The task is to find, among 10 crystals of space group Cmmm, one with a formation energy of −0.78 eV/atom ± 0.10 eV/atom. Candidates are calculated one after another with PBEsol in VASP 6.6.1.

Earlier calculations give the mean nearest-neighbour distance for every candidate, as the following table shows.

| candidate | mean nearest-neighbour distance (Å) |
|---|---|
| TiPt2 | 2.72 |
| Mg2GaTlI8 | 2.90 |
| Al4CoNiIr2 | 2.50 |
| InAu3 | 2.82 |
| Mg3CoF8 | 1.99 |
| Ga2Tl2Te3Se | 2.76 |
| Sn4TeSe3 | 2.98 |
| Li2YTe2F | 2.60 |
| NaMnF4 | 1.95 |
| Co3Pd | 2.54 |

A guide for the search comes from earlier results for crystals of space group Cmmm. Within this group, a larger mean nearest-neighbour distance mostly goes with a higher formation energy. We start with Co3Pd. Its formation energy comes out as 0.10 eV/atom. Since the value is too high, the next crystal should have a smaller mean nearest-neighbour distance. The choice is Mg3CoF8, at 1.99 Å, and it yields −3.08 eV/atom. Assuming a linear relation through the last two results, the target corresponds to a mean nearest-neighbour distance of about 2.39 Å. The remaining candidate closest to this is Al4CoNiIr2, with a mean nearest-neighbour distance of 2.50 Å, and it yields −0.79 eV/atom. With this the search is complete. This crystal meets the target of −0.78 eV/atom within the tolerance.